### WMo3S8 (Pmm2): adjusting biaxial strain in the (010) plane to reach a given effective hole mass

For WMo3S8 (Pmm2) I look for the biaxial strain in the (010) plane that brings the effective hole mass to 0.684 mₑ within 0.005 mₑ. The runs are optB86b-vdW calculations done in VASP. Before these calculations I relaxed the crystal structures with a different method, r2SCAN+rVV10. Calculations can be done at 0, +1, +2 and +3 % and at no other settings.

Beginning with 0 %, I get 0.763 mₑ. The first run used a setting at one end of the available range, and its result was too high. Only the settings on one side of it are left, so I run +1 % next. It gives 0.718 mₑ. On a straight line through the last two runs the target lies at about +1.8 %, so I go to +2 %, the nearest setting on offer. It gives 0.687 mₑ. This is within the tolerance, so I stop here.

The table below gathers every run from this entry, in the order I carried them out.

```
strain (%)  hole mass (mₑ)
0                    0.763
1                    0.718
2                    0.687
```